Screening crystals that contain gallium for a target transverse speed of sound

Among 14 crystals that contain gallium, one with a transverse speed of sound of 1.860 km/s (within 0.200 km/s) is sought. Candidates are calculated one after the other with LDA in VASP 6.6.1.

From earlier calculations, volume per atom is available for every candidate and is given in the table below.

| candidate | structure | volume per atom (Å³) |
|---|---|---|
| Ga4SbAs3 | P-43m | 23.49 |
| LuGaO3 | R3c | 10.85 |
| AlGaIn2SbAs3 | Pmm2 | 26.16 |
| Sc2Al3GaN6 | P3m1 | 9.25 |
| AlGaAu2O4 | R-3m | 11.23 |
| AlGaIn2O6 | R3 | 10.61 |
| AlGaIn2SbAs3 | Pm | 26.14 |
| Al5GaN6 | P31m | 10.41 |
| Ga2InAs2P | P3m1 | 22.98 |
| AlGa2InO6 | R3 | 9.81 |
| ScAl2GaO6 | R3 | 9.35 |
| Ga3As2N | P3m1 | 18.25 |
| Ga4PN3 | P-43m | 13.00 |
| GaInAg2Te4 | Fmm2 | 30.49 |

The choice was guided by a trend seen in earlier results for crystals that contain gallium: a larger volume per atom mostly comes with a lower transverse speed of sound.

AlGaIn2O6 was calculated first and gives 3.656 km/s.

As the result is above the target, Ga2InAs2P was chosen next for its larger volume per atom (22.98 Å³). This gives 2.731 km/s.

This is too high, so a crystal with a larger volume per atom is taken next: AlGaIn2SbAs3 (Pmm2), with a volume per atom of 26.16 Å³. It gives 2.438 km/s.

Too high a value is obtained, so the search moves to a larger volume per atom. GaInAg2Te4, at 30.49 Å³, gives 1.596 km/s.

The search is concluded without a match. Based on the results so far and the selection rule used, the sought crystal should have a volume per atom between 26.16 Å³ and 30.49 Å³, but none of the untried candidates falls in that range. The closest result, 1.596 km/s, was obtained for GaInAg2Te4.